The task is to identify which of 9 germanium-doped crystals has a maximum gap near the Fermi level of 1.40 eV within 0.10 eV. Candidates are calculated one after another with GFN1-xTB, using tblite 0.8.0. Earlier calculations provide the distance to the site's neighbours of every candidate, as summarised in the table below.

<table>
<tr><th>candidate</th><th>crystal structure</th><th>defect</th><th>mean distance to neighbours (Å)</th></tr>
<tr><td>GaB5As6</td><td>Cm</td><td>Ge-doped, cell of 36 atoms</td><td>2.073</td></tr>
<tr><td>B3As2P</td><td>Imm2</td><td>Ge-doped, cell of 30 atoms</td><td>2.062</td></tr>
<tr><td>BAs</td><td>zinc blende</td><td>Ge-doped, cell of 32 atoms</td><td>2.068</td></tr>
<tr><td>Si4SnC5</td><td>Cm</td><td>Ge-doped, cell of 30 atoms</td><td>1.995</td></tr>
<tr><td>C</td><td>diamond</td><td>Ge-doped, cell of 54 atoms</td><td>1.787</td></tr>
<tr><td>B3AsP2</td><td>Pmm2</td><td>Ge-doped, cell of 24 atoms</td><td>2.348</td></tr>
<tr><td>SiN2</td><td>Pa-3</td><td>Ge-doped, cell of 24 atoms</td><td>2.051</td></tr>
<tr><td>Si5SnC6</td><td>Cm</td><td>Ge-doped, cell of 24 atoms</td><td>2.000</td></tr>
<tr><td>BP</td><td>I-4m2</td><td>Ge-doped, +1.5% biaxial strain in the (001) plane, cell of 32 atoms</td><td>2.323</td></tr>
</table>

The choice of the next candidate was guided by earlier results for germanium-doped crystals, according to which the maximum gap near the Fermi level mostly falls as the distance to the site's neighbours rises. The first candidate is Ge-doped SiN2, for which a maximum gap near the Fermi level of 3.55 eV is obtained. This result is too high, so a crystal with a larger distance to the site's neighbours is taken next: Ge-doped BP, with a distance to the site's neighbours of 2.323 Å. It gives 1.11 eV. This result is too low, so a crystal with a smaller distance to the site's neighbours is taken next: Ge-doped GaB5As6, with a distance to the site's neighbours of 2.073 Å. It gives 0.59 eV. Contrary to the expected trend, the value for Ge-doped GaB5As6 lies further from the target. This shows that the distance to the site's neighbours is not the only relevant factor, and further candidates are calculated. As the value falls short of the target, a candidate with a smaller distance to the site's neighbours is chosen, namely Ge-doped B3As2P (2.062 Å), which yields 1.37 eV. This crystal is thus the one sought, and no further candidates were calculated. In total, four runs were made.